The aim is to find the biaxial strain in the (001) plane at which the strain normal to the plane of Hg6Te3SeS2 (Cm) reaches 2.495 % within 0.300 %. Each run uses MACE-MPA-0+D3(BJ) in MACE 0.3.16. Only the settings -2, -1, +1 and +2 % are available for calculation.

A first calculation at +2 % gives −2.894 %.

The last result was too low. The relevant physical fact is that a crystal that is stretched in a plane usually gets thinner across it. Accordingly, −1 % was chosen next. This run gave 1.390 %.

From a straight line through the last two results, the target lies at about −1.8 %. The next run is at −2 % and gives 2.704 %.

This is within the tolerance. The search is complete.